The task is set for ZnCd2SeS2 (P3m1). At which strain along [11-20] under uniaxial stress does its volume per atom come to 25.512 Å³, within 0.010 Å³? Calculations with PBE in Quantum ESPRESSO are used to answer this. The runs are limited to 0, +1.2, +2.4 and +3.6 %.

The first run is made at 0 %. It gives 25.236 Å³. The present value is too low. The side to search is set by a known relation: stretching a crystal usually gives it more volume. Accordingly +1.2 % is used. It yields 25.346 Å³. The direction was right, but the step was too short. The next run is made at +2.4 %. The result is 25.444 Å³. From a linear estimate, the target is expected near +3.2 %. So +3.6 % is used, as the closest setting. The result is 25.514 Å³. This lies within the tolerance of the target. The search is finished after four runs.